**Looking for a crystal with a chosen electron affinity among films with (11-20) faces**

Among 11 films with (11-20) faces, I searched for the one whose electron affinity is 4.30 eV, with a tolerance of 0.08 eV. I calculated the electron affinity for each candidate in turn using PBEsol+D3(BJ) in VASP 6.6.1. The atomic positions and cell shapes come from a relaxation that I had done before with PBEsol.

The table below lists the band gap of each candidate, taken from earlier calculations.

```
candidate          crystal structure    film  band gap (eV)
HgCdTe2(11-20)                  P3m1   9.2 Å            1.2
InBAsP(11-20)                   P3m1   3.7 Å            1.0
AgBiS2(11-20)                   R-3m   4.1 Å            2.2
K4TeSe(11-20)                   R-3m   8.3 Å            1.7
ZnS(11-20)                       R3m   7.6 Å            2.6
Zn2TeS(11-20)                   P3m1   6.1 Å            2.1
Na2Li2TeSe(11-20)                R3m  11.8 Å            2.2
In2AsN(11-20)                   P3m1   7.7 Å            0.4
AlBN2(11-20)                    P3m1   5.7 Å            2.3
GaInBiAs(11-20)                  R3m  11.0 Å            0.3
Cd2AsBr(11-20)                  P3m1   8.9 Å            0.8
```

Earlier results for films with (11-20) faces show that those with a larger band gap mostly have a smaller electron affinity. I used this to guide my choice.

The search started with AlBN2(11-20), whose electron affinity turned out to be 2.79 eV.

Because the result was too low, I looked for a smaller band gap and chose Cd2AsBr(11-20) at 0.8 eV. I got 4.35 eV.

So this is the crystal I was searching for, and I stopped at this point.